The question was at which pressure the density of states near the Fermi level of Ti2PtMoSi4 (Pm) reaches 0.455 states/eV per atom, within 0.001 states/eV per atom. I answered it with PBE calculations in CP2K 2026.2. Relaxation of the structures was done earlier, with PBEsol. Runs are possible at 0, 4, 8 and 16 GPa and at no setting in between.

Starting at 0 GPa, the calculation gave 0.453 states/eV per atom. Because the starting run was at the edge of the settings and fell short, the candidates narrowed to one side. Running 4 GPa gave 0.455 states/eV per atom. With that, the target of 0.455 states/eV per atom is met within the tolerance, and the search is done.